Which pressure brings the effective hole mass of YNbO4 (Cmmm) to a set value

At which pressure does YNbO4 (Cmmm) have an effective hole mass of 2.275 mₑ, within 0.007 mₑ? To find out, we run PBE calculations in Quantum ESPRESSO at several settings. Here the available settings are 0, 2.5, 5 and 7.5 GPa, and results exist for no others.

A first calculation at 0 GPa yields 2.421 mₑ. We started at one end of the available settings, and the value there is too high. Only the settings on the opposite side can help, so the next run uses 5 GPa and yields 2.307 mₑ. Taking the last two runs as points on a straight line puts the target at roughly 6.4 GPa. Running at 7.5 GPa, as near to that as the settings allow, gives 2.275 mₑ. This is within the tolerance, so the search ends here after three runs.

Each run mentioned above appears once in the table that follows, in the order it was done.

| pressure (GPa) | hole mass (mₑ) |
|---|---|
| 0 | 2.421 |
| 5 | 2.307 |
| 7.5 | 2.275 |